For Si (P6_3/mmc), the share of Si replaced by Ge giving a volume per atom of 22.88 Å³, to within 0.10 Å³, was sought through a series of calculations with r2SCAN in the unnamed plane-wave code. Only the settings 0, 25, 50, 75 and 100 % were open to calculation.

Starting at 25 %, the calculation returned 20.72 Å³. Because the value was too low and the direction of change was not yet known, 50 % was tried next, with a result of 21.30 Å³. The direction was right but the step too short, and a run further on, at 100 %, followed, giving 22.82 Å³. The result lay within the tolerance around the target of 22.88 Å³, so no further run was made.